We want to find the biaxial strain in the (0001) plane at which MoP (NiAs type) has a density of 7.018 g/cm³, give or take 0.010 g/cm³. The runs use rev-vdW-DF2 in VASP. For this question the available settings are 0, +1, +2 and +3 %. Intermediate values cannot be run.

A first run at 0 % yields 7.300 g/cm³. The result so far is too high, and stretching a crystal usually lowers its density. On that basis the search continues with +1 %, which returns 7.203 g/cm³.

A linear estimate from the last two runs puts the target near +2.9 %. We run at +3 %, the closest setting available, and get 7.016 g/cm³. That is close enough to the target of 7.018 g/cm³, and the search stops after three runs.